## Finding a target Young's modulus among crystals that contain hydrogen

We search 10 crystals that contain hydrogen for one whose Young's modulus equals 146 GPa within 5 GPa. Each candidate in turn gets a calculation with PBE in the unnamed code.

We know the volume per atom of each candidate from earlier calculations, and the table shows these values.

```
candidate            volume per atom (Å³)
GaHO2 (Pnma)                         8.55
YHO2 (Pmn2_1)                       11.78
InHO (Fddd)                         12.34
KNaH2S2 (Pm)                        21.73
RbPH2O4 (Fdd2)                      14.08
AuHO (Fddd)                         11.59
AgHF2 (R-3m)                        14.99
RbNaH2O2 (Pm)                       17.33
YHO (Fddd)                          14.23
ScHF (half-Heusler)                 11.02
```

Among crystals that contain hydrogen, a larger volume per atom mostly goes with a lower Young's modulus, as earlier results show. The search uses this to choose its candidates.

For RbNaH2O2, the first candidate, the calculated Young's modulus is 15 GPa.

Too low, so we pick a crystal with a smaller volume per atom, namely GaHO2 at 8.55 Å³. It yields 181 GPa.

Joining the last two results by a straight line, we expect the target at a volume per atom of about 10.40 Å³. ScHF, at 11.02 Å³, lies nearest and gives 87 GPa.

The search ends here without a match. The results so far, together with the rule that guides the search, place the wanted crystal at a volume per atom between 8.55 Å³ and 11.02 Å³, but none of the untried candidates falls in that range. The closest result is that of GaHO2, at 181 GPa.